Tuning the minimum direct gap of SnSiO4 (Cmmm) through the biaxial strain in the (100) plane

The aim of this part is to find the biaxial strain in the (100) plane at which the minimum direct gap of SnSiO4 (Cmmm) reaches 1.72 eV, to within 0.03 eV, using LDA calculations in FLEUR. The geometries were not relaxed as part of these calculations, but had been relaxed beforehand with PBE. Only the settings -1.6, -0.8, 0, +0.8 and +1.6 % were available for the runs.

The first run, at +1.6 %, gives 1.45 eV. A value below the target was obtained in the first run, which used a setting at one end of the range. The search is therefore continued on the one remaining side, with +0.8 %. The result is 1.58 eV. The last two runs give a straight line that meets the target at roughly -0.06 %, and the run at the closest available setting, 0 %, gives 1.71 eV. This is close enough to the target of 1.72 eV, so the search ended after three runs.